Calculations with PBEsol in VASP determine the pressure at which the density of Na2AsPH8O10 (Pm) comes to 2.901 g/cm³, within 0.020 g/cm³. Calculations are available only at 0, 3, 6 and 9 GPa.

At 3 GPa, the first result is 2.622 g/cm³. With the value too low and given that pressure raises the density, the next run uses 6 GPa. It gives 2.769 g/cm³.

A straight line through the last two runs reaches the target at about 8.7 GPa. The nearest available setting, 9 GPa, gives 2.890 g/cm³. The target 2.901 g/cm³ is met within the tolerance, which ends the search after three runs.